### Adjusting the pressure to set the band gap of LiBS2 (R3m)

For LiBS2 (R3m), the question is which pressure brings the band gap to 1.37 eV, within 0.02 eV. Runs with mBJ in VASP settle it. The structures used here are not relaxed with the present method but had been relaxed earlier with PBE. Only a discrete set of settings can be examined here, namely 0, 2, 4, 6 and 8 GPa.

We begin at 0 GPa and obtain 1.70 eV. The first run used a setting at one end of the available range, and its value came out too high. Only the settings on one side of it therefore remain, and the next is 4 GPa, which gives 1.53 eV. A linear estimate from the last two runs places the target near 7.8 GPa. We take the nearest available setting, 8 GPa, and obtain 1.38 eV. This lies within the tolerance of the target, so the search ends after three runs.